Suppose we need a crystal with a formation energy of 0.224 eV/atom, within 0.050 eV/atom, and we have 12 crystals that contain tungsten to choose from. The formation energy is calculated with PBEsol in GPAW, one candidate at a time.

The volume per atom of each candidate is already known from earlier calculations, and the table below lists it.

```json
[
  {"candidate": "Ti2W3N5 (P-6m2)", "volume per atom (Å³)": 9.82},
  {"candidate": "ZrWN (Cm)", "volume per atom (Å³)": 13.46},
  {"candidate": "WMoO6 (P4mm)", "volume per atom (Å³)": 13.93},
  {"candidate": "Al5W (R-3c)", "volume per atom (Å³)": 15.22},
  {"candidate": "NaLaW2Se8 (I-4)", "volume per atom (Å³)": 27.33},
  {"candidate": "ZrTaWC3 (P3m1)", "volume per atom (Å³)": 11.18},
  {"candidate": "Ta2NbW3C5 (P1)", "volume per atom (Å³)": 11.38},
  {"candidate": "WSe3 (P4/nmm)", "volume per atom (Å³)": 33.45},
  {"candidate": "Ti2Pd3WGe3 (Amm2)", "volume per atom (Å³)": 15.14},
  {"candidate": "Hf2W (Cmmm)", "volume per atom (Å³)": 19.08},
  {"candidate": "VWMoSi6 (Fmm2)", "volume per atom (Å³)": 13.14},
  {"candidate": "WS3 (P6/mmm)", "volume per atom (Å³)": 27.35}
]
```

Earlier results for crystals that contain tungsten show that those with a larger volume per atom mostly have a higher formation energy as well, and we can use this to guide our choice.

For Al5W, the first candidate, the result is -0.146 eV/atom.

To bring the value up toward the target, we pick a crystal with a larger volume per atom, namely Hf2W with 19.08 Å³. It yields 0.171 eV/atom.

This is too low, so we next try a crystal with a larger volume per atom: WS3, whose volume per atom is 27.35 Å³. It gives -0.080 eV/atom.

The rule of thumb did not work for WS3, whose result lies further from the target. The volume per atom is evidently not the whole story, and we keep searching. To bring the value up toward the target, we pick a crystal with a larger volume per atom, namely WSe3 with 33.45 Å³. It yields 0.231 eV/atom.

That is close enough to 0.224 eV/atom, which makes this crystal the one we wanted. We needed four runs to find it.